**Locating a crystal with a specified work function among films that contain silicon**

This search aimed to find, among 14 films that contain silicon, one whose work function came within 0.050 eV of 3.667 eV. Each candidate was calculated in turn with PBEsol using the unnamed plane-wave code. The table below lists the mean nearest-neighbour distance of the candidates, as obtained in earlier calculations.

| candidate | crystal structure | film | mean nearest-neighbour distance (Å) |
|---|---|---|---|
| TiWSi2Ge2(110) | F222 | 4.1 Å | 2.4686 |
| Pt2Si3(0001) | P6_3/mmc | 6.0 Å | 2.4001 |
| BaSi(100) | Cmcm | 7.4 Å | 2.8652 |
| ZrTiCoSi2(100) | I-4m2 | 3.8 Å | 2.4104 |
| LaAlSi2(11-20) | P-3m1 | 4.2 Å | 2.5915 |
| TiSi2(001) | Fddd | 6.4 Å | 2.5290 |
| Si5Ge4C(11-20) | R3m | 7.5 Å | 2.2265 |
| SiGe3SnPb2C(010) | Amm2 | 20.7 Å | 2.3532 |
| Pt2SiGe(010) | P2_1/m | 7.3 Å | 2.3948 |
| Zr3Ti3SiGe2(10-10) | P-62m | 6.1 Å | 2.6186 |
| NiPdSiGe(001) | P2_1/m | 6.0 Å | 2.3364 |
| ThPt2Si2(100) | P4/nmm | 4.3 Å | 2.5303 |
| Si2GeC(11-20) | P3m1 | 5.1 Å | 1.9878 |
| PtIrSiGe(010) | Pmc2_1 | 6.1 Å | 2.3611 |

Among films that contain silicon, earlier results had shown that a larger mean nearest-neighbour distance was mostly accompanied by a smaller work function. I used this to choose the next candidate.

The calculation for BaSi(100), the first candidate, gave 3.038 eV.

Since the result was too low, the next candidate was chosen with a smaller mean nearest-neighbour distance. This was Zr3Ti3SiGe2(10-10) (2.6186 Å), which gave 3.671 eV.

The search therefore ended with this crystal, which came within the tolerance of the target.